### Sheets that contain sulfur screened for a target electron affinity

One candidate at a time, PBEsol calculations in GPAW are used to find which of 11 sheets that contain sulfur reaches an electron affinity of 4.04 eV, to within 0.04 eV.

For reference, the band gap of each candidate, known from previous calculations, is tabulated here.

| candidate | band gap (eV) |
|---|---|
| CrPS4 | 0.617 |
| YSbS3 | 1.802 |
| Al4Se3S | 1.960 |
| As2Se2S | 1.507 |
| ZrHf3Se7S | 0.381 |
| Sb2As2Te5S | 0.371 |
| BiSb3S6 | 0.641 |
| TaReS4 | 1.358 |
| ZnBi2S4 | 1.124 |
| CoPS4 | 0.762 |
| Bi6Te6SeS2 | 0.848 |

Among sheets that contain sulfur, earlier results indicate that a larger band gap mostly goes with a smaller electron affinity. The choice of candidates was guided by this.

First run, CrPS4: electron affinity 5.03 eV.

This is too high, so a crystal with a larger band gap is taken next: YSbS3, with 1.802 eV. It gives 4.39 eV.

Above target, hence a candidate with a larger band gap: Al4Se3S (band gap 1.960 eV) gives 4.02 eV.

This matches the target within the tolerance, and the search ends with this crystal.